## Strain along the line at right angles to a shortest lattice vector under uniaxial stress as a control on the minimum direct gap of GeSb2Te3Se (single layer)

We ask at which strain along the line at right angles to a shortest lattice vector under uniaxial stress the minimum direct gap of GeSb2Te3Se (single layer) reaches 0.705 eV, within 0.010 eV, and answer with PBE calculations in VASP. Runs are available at 0, +1.2, +2.4 and +3.6 % and at no other setting.

A first calculation at +3.6 % gives 0.581 eV. Because the first run sits at an extreme setting and falls short of the target, every remaining candidate lies on one side of it. The next run uses +2.4 % and yields 0.666 eV. The value moves toward the target without reaching it, so the next run goes further, to +1.2 %, and yields 0.730 eV. Between +1.2 % and +2.4 %, two adjacent settings, the result passes through 0.705 eV. Neither setting comes within the tolerance, and the search ends here. +1.2 % lies closest with 0.730 eV. A straight line through both results meets the target at about +1.7 %.